### Finding the biaxial strain in the (010) plane that gives WMo3S8 (Imm2) a chosen volume per atom

Here the biaxial strain in the (010) plane serves as the setting to be tuned. The goal is a volume per atom of 16.95 Å³ for WMo3S8 (Imm2), within 0.06 Å³, as calculated with PET-OMat-S+D3(BJ) in UPET. Runs could be carried out at -2, -1, 0, +1 and +2 % and at no other setting.

At 0 %, the result is 17.53 Å³. The last result was too high. The correction follows from the fact that stretching a crystal usually gives it more volume. The next run was made at -1 %. This gave 17.24 Å³.

The last two runs suggest, by a linear estimate, a setting of about -2.0 %. The closest available one is -2 %. It gives 16.97 Å³. The target was 16.95 Å³, and this result lies within the tolerance. The search therefore ends.